Among 11 crystals of space group P3m1 that contain sulfur, we look for one with a minimum direct gap of 2.18 eV, to within 0.08 eV. Each candidate is calculated in turn with HSE06, using VASP.

The following table lists the mean nearest-neighbour distance for each candidate, taken from earlier calculations.

```
candidate   mean nearest-neighbour distance (Å)
ZnHgSeS                                  2.4339
Zn3Se2S                                  2.4064
HgPbSeS                                  2.6854
ZnS                                      2.3503
AlAgS2                                   2.4115
MgZnS2                                   2.3754
Mg5HgSe2S4                               2.4771
Zn5HgSe2S4                               2.3820
Cd3Se2S                                  2.6036
CdS                                      2.5500
Cd5HgSe2S4                               2.5726
```

For crystals of space group P3m1 that contain sulfur, earlier results suggest that where the mean nearest-neighbour distance is larger, the minimum direct gap is mostly smaller. That points us toward the next candidate.

Our first choice is ZnS. The result is 3.30 eV.

That is too high, so we turn to a crystal with a larger mean nearest-neighbour distance: Mg5HgSe2S4, whose mean nearest-neighbour distance is 2.4771 Å. It gives 2.24 eV.

So this is the crystal in question, and no further candidates need to be checked.